## The c-axis lattice thermal conductivity at 300 K of crystals of two elements and how to select by it

We want to find, among 10 crystals of two elements, a crystal with a c-axis lattice thermal conductivity at 300 K of 49.2 W/(m K), allowing 9.0 W/(m K) either way. The c-axis lattice thermal conductivity at 300 K is calculated one candidate after another with r2SCAN in the unnamed code. From earlier calculations we have the Debye temperature for each candidate. These values are shown below.

| candidate | structure | elastic Debye temperature (K) |
|---|---|---|
| SiGe | R-3m | 474.22 |
| Si3N4 | P6_3/m | 973.73 |
| ZnS | wurtzite | 360.50 |
| AlP | wurtzite | 559.47 |
| SiO2 | P3_221 | 569.07 |
| InN | wurtzite | 383.28 |
| GeTe | R3m | 216.78 |
| GaN | wurtzite | 636.14 |
| CdO | wurtzite | 203.73 |
| Si5Ge | P3m1 | 580.69 |

Earlier results give a useful hint here. For crystals of two elements, a higher Debye temperature mostly goes together with a higher c-axis lattice thermal conductivity at 300 K, so we can use the Debye temperature of each candidate to guide the choice. We start with CdO, for which the calculation gives 19.9 W/(m K). We are below the target and therefore move to a higher Debye temperature. For ZnS, at 360.50 K, we find 38.5 W/(m K). The straight line through the two latest results meets the target at a Debye temperature of about 450.68 K. Among the remaining crystals SiGe, with 474.22 K, is closest, and its result is 54.9 W/(m K). This is the crystal we were looking for, and it took three runs to find it.